The task is to find out at which pressure the volume per atom of Rb4CuPBr3 (P-6m2) equals 36.993 Å³, within 0.300 Å³, using calculations with PBE in GPAW. For this question, the runs are limited to 0, 0.5, 1 and 2 GPa. Other settings cannot be computed here.

At 0 GPa, the first calculation gives 42.322 Å³. The current result is too high. We can use what we know, namely that pressure lowers the volume per atom, to pick 0.5 GPa as the next setting. It gives 40.703 Å³. With a straight line through the two latest results, we expect the target near 1.65 GPa. The nearest setting we have is 2 GPa, and there we get 37.178 Å³. That is close enough to the target of 36.993 Å³, so the search stops here after three runs.